We search 9 crystals of three elements for one with a Debye temperature of 125.3 K, within 20.0 K. Each candidate is calculated in turn with SevenNet-0 in SevenNet.

The known mean atomic mass of each candidate is given in the following table.

| candidate | structure | mean atomic mass (u) |
|---|---|---|
| SrEuSe2 | P4/mmm | 99.38 |
| Ga4P3F3 | Cm | 42.88 |
| CuAuSn2 | Imm2 | 124.48 |
| MnFe3Ni12 | P4/mmm | 57.92 |
| Al5B3N8 | Pm | 17.46 |
| B2AsP | P-4m2 | 31.88 |
| Ca3MgTe8 | R-3 | 97.11 |
| CaAgP | P-62m | 59.64 |
| ZrVN2 | P4/mmm | 42.55 |

Earlier work on crystals of three elements shows that their Debye temperatures mostly fall as their mean atomic masses grow, so the mean atomic mass of a candidate is a fair guide to its Debye temperature. We start with SrEuSe2, which gives 220.7 K. This is too high, so we go to a crystal with a higher mean atomic mass: CuAuSn2, whose mean atomic mass is 124.48 u. It gives 127.8 K. This crystal is the one we were looking for.